We look for a crystal among 10 chlorine-doped crystals with a change in volume per atom of -1.4 %. A deviation of up to 0.1 % is accepted. Each candidate is calculated separately with Quantum ESPRESSO 7.5 at the rev-vdW-DF2 level.

The table below shows the distance to the site's neighbours for each candidate. These values come from earlier calculations.

| candidate | crystal structure | defect | mean distance to neighbours (Å) |
|---|---|---|---|
| WMoTe3S | P3m1 | Cl-doped, cell of 24 atoms | 2.57 |
| PbS | P6_3mc | Cl-doped, cell of 36 atoms | 3.14 |
| TiTe2 | CdI2 type | Cl-doped, cell of 27 atoms | 2.56 |
| BiSBr | Pnma | Cl-doped, cell of 24 atoms | 2.92 |
| WMoTe2SeS | P3m1 | Cl-doped, cell of 24 atoms | 2.51 |
| TaWTe2Se2 | P3m1 | Cl-doped, cell of 24 atoms | 2.52 |
| MoTe2 | P6_3/mmc | Cl-doped, cell of 24 atoms | 2.48 |
| Ge2Sb2Te5 | P-3m1 | Cl-doped, cell of 36 atoms | 3.03 |
| Mo4Se7S | Pm | Cl-doped, cell of 24 atoms | 2.53 |
| Mo2SeS3 | P3m1 | Cl-doped, cell of 24 atoms | 2.50 |

For chlorine-doped crystals, earlier results link distance to the site's neighbours and change in volume per atom. A larger distance to the site's neighbours usually means a larger change in volume per atom. The choice follows that link. The search begins with Cl-doped BiSBr, which gives -0.7 %. Since the value is too high, we look for a smaller distance to the site's neighbours. Cl-doped TiTe2 has 2.56 Å. It gives -0.5 %. The rule of thumb fails for Cl-doped TiTe2. Its result moved away from the target, so the distance to the site's neighbours is not the whole story. Since the value is too high, we look for a smaller distance to the site's neighbours. Cl-doped MoTe2 has 2.48 Å. It gives -1.4 %. This crystal matches the target within the tolerance. The search is done.